The task is to find the strain along [11-20] under uniaxial stress at which SiO2 (P6_3/mmc) has a volume per atom of 17.324 Å³, within 0.010 Å³. I use PBEsol in GPAW for the calculations. I can only run the calculations at -2.4, -1.2, 0, +1.2 and +2.4 %, so the answer must be picked from these settings.

At 0 %, the first result is 17.392 Å³.

The current result is too high. I use the fact that stretching a crystal usually gives it more volume to choose the side, and run -1.2 %. The result is 17.323 Å³.

That is within the tolerance, which ends the search.